Question: at which strain along [1-100] under uniaxial stress does the density of AlGa3O6 (R3) reach 5.91 g/cm³, within 0.01 g/cm³? Calculations with PBEsol in VASP answer it. Runs are possible only at the following settings: -2.4, -1.2, 0, +1.2 and +2.4 %.

First run: 0 %, giving 5.85 g/cm³. The result so far is too low. As stretching a crystal usually lowers its density, the search moves to −1.2 %, which yields 5.88 g/cm³. The last two runs give a linear estimate of about −2.4 %. At −2.4 %, the nearest available setting, the result is 5.91 g/cm³. The target 5.91 g/cm³ is met within the tolerance, and the search ends.